The aim is to find, among 12 crystals of four elements, one with a minimum direct gap of 1.3 eV (tolerance 0.1 eV). Candidates are calculated one by one using HSE06+D3(BJ) in VASP 6.6.1. The crystal structures had been relaxed beforehand with PBEsol, not with the method used for these calculations.

Known values of mean atomic mass for all candidates:

\begin{tabular}{lrr}
\hline
candidate & structure & mean atomic mass (u) \\
\hline
MgZnCd2O4 & Amm2 & 47.3 \\
MgCd2HgTe4 & Cm & 120.0 \\
CaGaGeH & P3m1 & 45.9 \\
Al3GaSbAs3 & Ima2 & 62.1 \\
LaAgSeO & P3m1 & 85.4 \\
BaAgSF & P4/nmm & 74.1 \\
CaCu2SiTe4 & I-42m & 88.2 \\
CaGaSnH & P3m1 & 57.4 \\
Ga5SbAs2P2 & I-4m2 & 68.2 \\
Rb2CuSbCl6 & P-3m1 & 56.9 \\
BaSrCdAs2 & P3m1 & 97.4 \\
AlGaCu2O4 & P-3m1 & 36.0 \\
\hline
\end{tabular}

Earlier work on crystals of four elements suggests that their mean atomic masses and minimum direct gaps mostly move in opposite directions, a higher mean atomic mass going with a smaller minimum direct gap. That guided the selection here.

The first candidate is MgZnCd2O4, with a minimum direct gap of 1.9 eV. As the result exceeds the target, the next candidate has a higher mean atomic mass. Al3GaSbAs3 (62.1 u) yields 1.3 eV. This crystal is therefore the one sought, and the search ends here.